**Finding the strain along [100] under uniaxial stress at which HfS3 (P2_1/m) has a given transverse strain**

We want the transverse strain of HfS3 (P2_1/m) to be −0.201 %, within 0.040 %. The question is which strain along [100] under uniaxial stress gives this. Calculations with r2SCAN+D3(BJ) in VASP 6.6.1 answer it. The runs can be done at -3, -1.5, +1.5 and +3 %. No other settings are possible.

We start at +3 %. The result is −0.434 %. The value so far is too low. We know that a crystal that is stretched in one direction usually shrinks across it. So the next setting is +1.5 %, on the side this points to. It gives −0.214 %. The result lies within the tolerance. We are done after two runs.